## Dependence of the mean nearest-neighbour distance of BaZrAl2O6 (P4/mmm) on pressure

For BaZrAl2O6 (P4/mmm), the pressure is adjusted until the calculated mean nearest-neighbour distance lies within 0.002 Å of 1.955 Å. All runs use rigid-ion Morse in LAMMPS. Runs can be performed at 0, 5, 10 and 20 GPa, and at no other setting.

The search begins at 0 GPa, where the value obtained is 2.003 Å. The current result is too high, and pressure usually brings the atoms closer together. The search therefore moves to 10 GPa. Result: 1.977 Å. A straight line through the last two runs reaches the target at about 18.5 GPa. The nearest available setting is 20 GPa, which gives 1.956 Å. The deviation from 1.955 Å is within the tolerance. The search is complete after three runs.